The task: find one of 11 crystals of space group F-43m that contain gallium whose elastic constant C12 is 20.2 GPa, within 5.0 GPa. We calculate candidates one by one with PBEsol in VASP. For each candidate, earlier calculations provide the formation energy. We list these values below.

```
candidate  formation energy (eV/atom)
KGaIn2                          0.027
GaCu2Ag                        −0.001
LiGaCdPt                       −0.501
Li2GaIr                        −0.397
KGaHg2                         −0.009
KMg2Ga                          0.178
MgZrGaRu                       −0.316
ZnGa4CdO8                      −1.800
LiGaInPt                       −0.547
SrTiGaIr                       −0.138
TiGaFeCo                       −0.547
```

We draw on earlier results for crystals of space group F-43m that contain gallium. In these, a higher formation energy mostly means a lower elastic constant C12. That steers the choice. First we calculate SrTiGaIr. We get 94.3 GPa. We need a lower value, so we move to a higher formation energy. KGaIn2 has 0.027 eV/atom and gives 25.6 GPa. The result lies above the target. The next candidate needs a higher formation energy. We take KMg2Ga (0.178 eV/atom) and get 20.4 GPa. That matches the target of 20.2 GPa, and we stop here after three runs.